For MnNi (CsCl type), the biaxial strain in the (001) plane is varied until the density equals 8.114 g/cm³ within 0.005 g/cm³. Each run uses MEAM in LAMMPS. For this search, runs are limited to -0.5, 0, +0.5 and +1 %.

At −0.5 %, the first calculation yields 7.979 g/cm³. Because the starting setting lies at the edge of the range and its result is too low, the remaining settings all lie on one side. Of these, 0 % is run next and yields 8.078 g/cm³. Continuing in the same direction, the next run is at +1 %. It gives 8.129 g/cm³. By a linear estimate through the last two points, the target lies at about +0.71 %. The next run uses +0.5 % and yields 8.117 g/cm³. This meets the target of 8.114 g/cm³ within the tolerance, and the search is complete after four runs.

For reference, the runs described above are listed below in order of execution.

<table>
<tr><th>strain (%)</th><th>density (g/cm³)</th></tr>
<tr><td>−0.5</td><td>7.979</td></tr>
<tr><td>0</td><td>8.078</td></tr>
<tr><td>1</td><td>8.129</td></tr>
<tr><td>0.5</td><td>8.117</td></tr>
</table>